Calculations with r2SCAN, performed in VASP 6.6.1, are used to find the strain along [11-20] under uniaxial stress that brings the volume per atom of Ta2WB6 (R-3m) to 9.11 Å³ within 0.01 Å³. The set of settings for which runs are possible is limited to -2, -1, 0, +1 and +2 %.

A first run at +1 % gives 9.09 Å³.

It is known that stretching a crystal usually gives it more volume. With the value so far too low, +2 % was therefore calculated next, giving 9.12 Å³.

Since the deviation from 9.11 Å³ is within the tolerance, this setting was accepted and the search was terminated after two runs.

An interpolation between the runs places the exact value of 9.11 Å³ at about +1.67 %.